For FeB4 (Pnnm), the pressure was sought at which the lattice parameter b equalled 5.286 Å to within 0.002 Å. The lattice parameter b was calculated with RPBE using Quantum ESPRESSO. No settings other than 0, 2.5, 5, 7.5 and 10 GPa could be used for the runs.

A first calculation was carried out at 0 GPa and gave 5.294 Å. The current value was too high, and because pressure usually shortens the lattice parameters, the search turned to the side this implied. At 2.5 GPa the result was 5.285 Å. This met the target of 5.286 Å within the tolerance, and no further runs were made.